Using PBEsol in VASP, I searched for the biaxial strain in the (010) plane that gives Zn2SiGeN4 (Pc) a band gap of 2.48 eV, within 0.03 eV. The available settings are -3, -1.5, 0, +1.5 and +3 %, and I have no runs between them.

At 0 %, the first result is 2.68 eV. Too high so far. Since a single run does not fix the direction, I run at −1.5 % as well and get 2.80 eV. A linear estimate from the last two runs puts the target near +2.5 %, so I run at +3 %, the closest available setting. It gives 2.26 eV. From a straight line through the last two points, the target should lie at about +1.2 %. The closest setting I can use is +1.5 %, and it gives 2.50 eV. That is close enough to the target of 2.48 eV, and the search ends here.

I collect the runs from this section in the following table, in chronological order.

| strain (%) | band gap (eV) |
|---|---|
| 0 | 2.68 |
| −1.5 | 2.80 |
| 3 | 2.26 |
| 1.5 | 2.50 |